### Searching among films with (010) faces that contain sulfur for a given ionisation energy

Among 10 films with (010) faces that contain sulfur, we look for one whose ionisation energy is 6.1 eV, allowing 0.1 eV. Each candidate's ionisation energy is calculated in turn using PBE in VASP. Earlier calculations provide the band gap for each of the candidates, which we collect in the table below.

<table>
<tr><th>candidate</th><th>crystal structure</th><th>film</th><th>band gap (eV)</th></tr>
<tr><td>In2Te2S(010)</td><td>Cm</td><td>4.3 Å</td><td>1.6</td></tr>
<tr><td>Cd3TeSeS(010)</td><td>Imm2</td><td>11.1 Å</td><td>1.1</td></tr>
<tr><td>Ge5Te3SeS(010)</td><td>Cm</td><td>4.1 Å</td><td>0.9</td></tr>
<tr><td>Pb5SeS4(010)</td><td>C2/m</td><td>8.6 Å</td><td>1.4</td></tr>
<tr><td>ZnBe3TeSe2S(010)</td><td>Cm</td><td>7.6 Å</td><td>1.9</td></tr>
<tr><td>GaCuSeS(010)</td><td>Cc</td><td>7.8 Å</td><td>1.2</td></tr>
<tr><td>BaSeS(010)</td><td>Cc</td><td>9.9 Å</td><td>1.2</td></tr>
<tr><td>Ga2S3(010)</td><td>Cc</td><td>6.6 Å</td><td>2.0</td></tr>
<tr><td>Zn6Se5S(010)</td><td>Cm</td><td>18.1 Å</td><td>1.6</td></tr>
<tr><td>Zn2SeS(010)</td><td>Pmc2_1</td><td>6.8 Å</td><td>1.8</td></tr>
</table>

To decide which candidate to try, we rely on earlier results for films with (010) faces that contain sulfur, in which those with a larger band gap mostly also have a higher ionisation energy.

We start with Zn2SeS(010) and obtain an ionisation energy of 5.7 eV.

That is too low, so the next candidate should have a larger band gap: Ga2S3(010), with 2.0 eV, which gives 6.1 eV.

The search is thus finished after two runs, since this crystal is the one we set out to find.